At which biaxial strain in the (010) plane does the minimum direct gap of Al5GaN6 (Cm) reach 3.611 eV, within 0.006 eV? We answer this with PBE calculations in Quantum ESPRESSO. We pick the answer from -1.5, -1, -0.5 and 0 %, because those are the only settings we can run.

Starting at -0.5 %, we obtain 3.591 eV. Since the value is too low and one point gives no direction, we add a run at -1 %, which yields 3.623 eV. Between -1 % and -0.5 % there is no further setting to try, and neither result falls within the tolerance of the target. The best we have is -1 %, which gives 3.623 eV. Interpolating linearly, 3.611 eV would lie at about -0.81 %.